Which pressure gives Zn2GaSi (Heusler) a mean nearest-neighbour distance of 2.74 Å, within 0.01 Å? Runs with PBE in Quantum ESPRESSO settle it. Runs are possible only at the following settings: 0, 4, 8 and 12 GPa.

The search starts at 8 GPa, with a result of 2.70 Å. The value so far is too low. Since pressure usually brings the atoms closer together, the next setting is 0 GPa. It gives 2.79 Å. A linear estimate from the last two runs puts the target near 4.4 GPa. The closest setting, 4 GPa, gives 2.74 Å. Close enough to the target. Search finished after three runs.